# Searching sheets that contain selenium for a target electron affinity

The question here is which of 9 sheets that contain selenium has an electron affinity of 3.301 eV, within 0.060 eV, with the electron affinity calculated for one candidate at a time at the LAK level in VASP 6.6.1. The crystal structures used here had previously been relaxed with r2SCAN+D3(BJ). Earlier calculations provide the band gap for every candidate, as summarised below.

| candidate | form | band gap (eV) |
|---|---|---|
| Sb4Te5Se | single layer | 0.8 |
| ZrHf4Se10 | single layer | 1.1 |
| GaSe | parallel, Se over Se | 2.5 |
| ZrSn3Se8 | single layer | 0.8 |
| Sn2Se3S | single layer | 1.4 |
| ZrPtSn2Se8 | 2 layers | 0.9 |
| W2TeSe3 | 2 layers | 1.4 |
| Sb2Te2Se | single layer | 0.9 |
| ZrSeS | 2 layers | 1.0 |

Since earlier results for sheets that contain selenium show that those with a larger band gap mostly have a smaller electron affinity, the band gap of each candidate offered a guide to where its electron affinity would lie.

Calculated first, ZrHf4Se10 has an electron affinity of 4.879 eV. Because the last value is too high, Sn2Se3S is chosen next for its larger band gap of 1.4 eV, yielding 5.016 eV. The value for Sn2Se3S departs from the target rather than approaching it, a reminder that the band gap is not the only factor involved. Because the last value is too high, GaSe is chosen next for its larger band gap of 2.5 eV, yielding 3.330 eV. As this result meets the target within the tolerance, this crystal is the one being looked for, and the search was complete after three runs.